Biaxial strain in the (001) plane and the density of GaSb (zinc blende)

At which biaxial strain in the (001) plane does the density of GaSb (zinc blende) reach 5.471 g/cm³, within 0.010 g/cm³? Calculations with PBEsol in Quantum ESPRESSO 7.5 answer this. The available settings are -2, -1, 0, +1 and +2 %. No others can be used.

We start at 0 %. The result is 5.581 g/cm³. A value that is too high calls for a change of setting. Since stretching a crystal usually lowers its density, the change went toward +1 %. This gave 5.519 g/cm³. By a linear estimate from the last two runs, the target lies near +1.8 %. The closest setting is +2 %. Its result is 5.465 g/cm³. This matches the target within the tolerance, so the search ends after three runs.